## Screening crystals of space group P1 for a chosen band gap

Among 14 crystals of space group P1, we look for a band gap of 1.377 eV within 0.100 eV. Candidates are run one after another, with PBEsol in SIESTA. The structures were relaxed beforehand with PBE. The mean atomic mass of each candidate is already known:

```
candidate,mean atomic mass (u)
Fe2NiPdPt2,111
Zn4SiGe3N8,39
Fe4Ni3PdPt4,107
Cs4NaLi3Si2O8,42
Nb8As5P3,76
Nb8As7P,81
Sc2Al3CuO8,26
SiGe3Sn4N8,52
Cs2NaLiSiO4,43
Al5InWO12,33
Al4Ga4Si3GeO20,27
Ti2TaVO8,38
Al5InAs3P3,47
Al3In5O12,42
```

Earlier results show a trend for crystals of space group P1. A higher mean atomic mass usually comes with a smaller band gap. We choose candidates with this in mind.

The first candidate is Zn4SiGe3N8. Its band gap comes out as 1.903 eV. Since the result is too high, the next candidate has a higher mean atomic mass: SiGe3Sn4N8, at 52 u, giving 1.117 eV. A line through the last two points suggests a mean atomic mass of roughly 48 u. Among those left, Al5InAs3P3 is closest at 47 u and gives 1.388 eV. This crystal is the one we were looking for.